Pressure required for a given density in ZnS (wurtzite)

Task: find the pressure at which ZnS (wurtzite) has a density of 4.467 g/cm³ (tolerance 0.040 g/cm³). Calculations are run with PBE+rVV10L+U in VASP 6.6.1. No settings other than 0, 4, 8 and 16 GPa can be run.

A first run at 0 GPa gives 4.239 g/cm³.

Because pressure raises the density, and the value obtained so far is too low, the search was moved to 8 GPa. This run gave 4.641 g/cm³.

The last two runs, joined by a straight line, put the target near 4.5 GPa. At 4 GPa, the nearest available setting, 4.454 g/cm³ is obtained.

This falls within the tolerance, so no further settings were tried.